Target band gap for Sc2AlN3 (Immm) and the biaxial strain in the (001) plane that yields it

This entry searches for the biaxial strain in the (001) plane at which Sc2AlN3 (Immm) has a band gap of 0.841 eV, within 0.005 eV. All runs use r2SCAN in VASP 6.6.1. Runs are available only at -0.5, 0, +0.5 and +1 %.

The first run is at 0 %. It gives 0.876 eV. Too high. A second run at +1 % shows which way to go. It gives 0.941 eV.

A straight line through the two latest runs meets the target at about −0.54 %. At −0.5 %, the nearest setting, the run gives 0.840 eV. This is within the tolerance. The search ends.